Maximum atomic spin moment among films with (100) faces that contain palladium

The target is a maximum atomic spin moment of 2.048 μB, within 0.050 μB. The candidates are 9 films with (100) faces that contain palladium. They are calculated one after the other with LDA in SIESTA 5.4.2. These calculations start from structures already relaxed with PBEsol. The density of states near the Fermi level of every candidate has been calculated before. These values appear in the table.

```
candidate      crystal structure                     film  DOS within 0.2 eV of the Fermi level (states/eV per atom)
Co4Pd2Ir(100)                  –  10 Å, Ir at the surface                                                        1.2
Co4NiPd2(100)                  –  10 Å, Ni at the surface                                                        1.2
CoPd(100)                   Pmmn                    5.3 Å                                                        1.1
Ni3Pd(100)                  Pmmn                    6.2 Å                                                        2.0
Co3Pd(100)                  Imm2                    6.4 Å                                                        1.4
Co4Pd3(100)                    –  10 Å, Pd at the surface                                                        1.1
FeCo2Pd2(100)               C2/m                   10.9 Å                                                        1.1
NiPd(100)                   C2/m                    8.5 Å                                                        1.7
Co4Pd2Pt(100)                  –  10 Å, Pt at the surface                                                        1.1
```

For films with (100) faces that contain palladium, density of states near the Fermi level and maximum atomic spin moment mostly move in opposite directions in earlier results. A higher density of states near the Fermi level thus points to a smaller maximum atomic spin moment. This rule is limited to films with (100) faces that contain palladium.

The first candidate is Co4NiPd2(100). Its maximum atomic spin moment comes out at 1.746 μB.

The value falls short. A lower density of states near the Fermi level should help, so CoPd(100) (1.1 states/eV per atom) is next. It gives 2.038 μB.

This crystal meets the target. No further candidates are needed.